Which strain along [11-20] under uniaxial stress brings the band gap of YScIn2N4 (R-3m) to a set value?

We look for the strain along [11-20] under uniaxial stress that brings the band gap of YScIn2N4 (R-3m) to 1.438 eV, with a tolerance of 0.020 eV. Each run uses PBEsol in the unnamed plane-wave code. You can run the calculation only at -4.5, -3, -1.5 and 0 %.

You start at 0 % and obtain 1.910 eV. The first value is too high, and the setting behind it already lies at the edge of the range. The remaining candidates all lie on one side, and -1.5 % comes next. It yields 1.807 eV.

The result approaches the target without reaching it, so -4.5 % comes next and gives 1.440 eV. That meets the target within the tolerance. The search ends here, after three runs.

The following table gathers the runs described above, in the order in which they ran.

| strain (%) | band gap (eV) |
|---|---|
| 0 | 1.910 |
| -1.5 | 1.807 |
| -4.5 | 1.440 |